Using WC in GPAW 26.7.0, we calculate the maximum atomic spin moment of 14 crystals of the Cu3Au type one at a time until one reaches 4.049 μB, within 0.100 μB. Earlier calculations give the density of states near the Fermi level of each candidate, as listed in the following table.

```
candidate  DOS within 0.2 eV of the Fermi level (states/eV per atom)
MnAg3                                                           0.62
Fe3Ge                                                           0.75
MnPd3                                                           1.02
MnPt3                                                           0.83
Fe3Ni                                                           1.41
FeNi3                                                           0.74
MnCu3                                                           0.73
GaFe3                                                           0.54
Ni3Au                                                           1.67
MnNi3                                                           1.14
Mn3Ge                                                           1.13
Ni3Pt                                                           1.61
Ni3Pd                                                           1.62
MnAu3                                                           0.56
```

The choice of candidates is guided by earlier results for crystals of the Cu3Au type, in which a higher density of states near the Fermi level usually came with a smaller maximum atomic spin moment.

The search starts with Fe3Ni, whose maximum atomic spin moment is found to be 1.818 μB.

Being below the target, this result leads us to MnAg3, which has a lower density of states near the Fermi level of 0.62 states/eV per atom. The calculation returns 3.935 μB.

A linear estimate from the last two results suggests a density of states near the Fermi level near 0.58 states/eV per atom. The closest remaining candidate is MnAu3, with 0.56 states/eV per atom, which yields 3.985 μB.

This crystal is therefore the one being looked for, and the search stops.